Which biaxial strain in the (10-10) plane gives InGaZnO4 (R3m) a volume per atom of 11.696 Å³, allowing 0.008 Å³? The answer comes from calculations with PET-MAD-S 1.6, run in UPET. Runs can only be done at 0, +0.5, +1 and +1.5 %. Nothing in between is available.

At +1.5 %, the first calculation yields 11.804 Å³. The value so far is too high. Since stretching a crystal usually gives it more volume, the next run moves to +1 %, which gives 11.748 Å³. Joining the last two results by a straight line gives about +0.54 % for the target. At +0.5 %, the nearest setting, the result is 11.692 Å³. This lies within the tolerance, and the search ends.